At what pressure does the band gap of GeSnO4 (P321) reach 2.876 eV, to within 0.004 eV? Calculations with r2SCAN in VASP answer the question. Only certain settings are open to the calculations here, namely 0, 0.5, 1 and 2 GPa.

At 1 GPa, the starting point, the result is 2.867 eV. Too low, then. Since one result says nothing about the direction of change, a further run follows at 2 GPa, producing 2.821 eV.

The last step went the wrong way, so the next run is at 0.5 GPa, on the other side. It gives 2.889 eV. The target of 2.876 eV falls in the gap between two neighbouring settings, 0.5 GPa and 1 GPa, and neither result is within the tolerance. The search therefore stops with 1 GPa as the closest, at 2.867 eV. Drawing a straight line between the two results suggests the target would be met at about 0.80 GPa.